Calculations with PBE+D3(BJ) in GPAW are used to find the biaxial strain in the (0001) plane at which HfTaVSe6 (P3m1) has a mean nearest-neighbour distance of 2.6050 Å, to within 0.0010 Å. No settings other than -1.5, 0, +1.5 and +3 % were considered in the runs.

A first run at 0 % gives 2.5855 Å. The result is too low, and stretching a crystal usually moves its atoms apart. The next setting is therefore +1.5 %, for which 2.5953 Å is obtained. A straight line through the last two runs reaches the target at about +3.0 %. The nearest available setting, +3 %, gives 2.6055 Å. The target is thus met within the tolerance after three runs.